We require a crystal, from 12 crystals of space group P4/mmm that contain platinum, whose Young's modulus is 127.4 GPa (tolerance 4.0 GPa). Each candidate is calculated in turn with SevenNet at the SevenNet-0 level. Earlier calculations give the following values of formation energy for the candidates.

```
candidate   formation energy (eV/atom)
Al2Pt8Te                         -0.54
FeNi6Pt                           0.00
GaNiPt6                          -0.25
FePt                             -0.23
Fe3Co2Pt                         -0.09
Al2CoPt                          -0.81
Mn2FePt9                         -0.26
Al2CuPtRu2                       -0.46
FeNiPt2                          -0.16
Co6NiPt                          -0.01
NiPt                             -0.11
Mn5Ni4Pt                         -0.11
```

The selection draws on earlier results for crystals of space group P4/mmm that contain platinum, in which a higher formation energy has mostly been accompanied by a higher Young's modulus.

Starting with Al2CuPtRu2, the Young's modulus comes out at 117.8 GPa. This is below the target, so a crystal with a higher formation energy was chosen next: Mn2FePt9, whose formation energy is -0.26 eV/atom. It gives 128.7 GPa. This crystal meets the requirement, and no further candidates need checking.